The task is to find the pressure at which the change in volume per atom of W2MoS9 (Cmmm) reaches −4.7 %, within 0.2 %. This is answered by calculations with GFN1-xTB in tblite. Only the settings 1, 2, 3 and 4 GPa are available for the runs.

Starting at 2 GPa, the calculation gives −2.5 %. The value is too high, but the direction in which to move is not yet known. A second run is therefore made at 3 GPa, giving −3.6 %. A straight line through the last two runs reaches the target at about 4.0 GPa. The nearest available setting is 4 GPa, which gives −4.7 %. The target is thus met within the tolerance, and the search concludes after three runs.